Screening crystals that contain antimony by minimum direct gap

Question: which of 12 crystals that contain antimony has a minimum direct gap of 4.09 eV, within 0.08 eV? The minimum direct gap is calculated with PBE+D3 in Quantum ESPRESSO 7.5, one candidate at a time. Before these calculations, each structure was relaxed with PBE+D3(BJ).

For all candidates, the mean atomic mass is already available:

```
candidate	structure	mean atomic mass (u)
CuBiSbCl	P3m1	107.43
Bi3SbTe6	R3m	151.43
Sb4Te3Se3	Pm	110.68
Sb2CO5	Imm2	41.94
BiSbS3	R3m	85.38
SbBr3	C2/m	90.37
Sb2S3	R-3m	67.94
SbPF10	P-1	28.56
Bi3SbTe6	Pm	151.43
BiSbTe2S	R3m	123.60
BiSbTeSe2	R3m	123.26
BiSbI6	R3	136.52
```

For crystals that contain antimony, a higher mean atomic mass has mostly gone with a smaller minimum direct gap in earlier results, and the choice follows this.

1. Starting with Sb4Te3Se3, the calculation gives 0.49 eV.
2. The value falls short of the target, so the choice moves to a lower mean atomic mass. Sb2CO5 (41.94 u) gives 1.31 eV.
3. To raise the result, the next crystal has a lower mean atomic mass: SbPF10, 28.56 u, giving 4.13 eV.

SbPF10 meets the target of 4.09 eV with 4.13 eV, after three runs.